Search among crystals that contain tin for a specified Debye temperature

Question: which of 10 crystals that contain tin has a Debye temperature of 326 K, within 20 K? The Debye temperature is calculated for one candidate at a time with PBEsol in VASP. The table below lists the volume per atom of each candidate, taken from earlier calculations.

```
candidate	volume per atom (Å³)
CaAl2SnO6 (R-3)	12.4
CuPd2Sn (P4/mmm)	15.1
Sr2ZrSnO6 (Fm-3m)	13.7
Hf3Sn3N8 (R3)	15.1
Si2GeSnO8 (C2)	15.4
TiSnS4 (Imma)	21.2
InAuSn (half-Heusler)	24.0
Si3Sn (R-3m)	23.3
In2Sn (antifluorite)	29.9
ZnSnAs2 (R3m)	25.0
```

Among crystals that contain tin, a larger volume per atom has mostly gone with a lower Debye temperature in earlier results, and the search uses this as a guide. Run 1: In2Sn, with 120 K. Too low. Moving to a smaller volume per atom, the next candidate is TiSnS4 (21.2 Å³), which gives 308 K. The crystal meets the requirement, so no further candidates are checked. Total: two runs.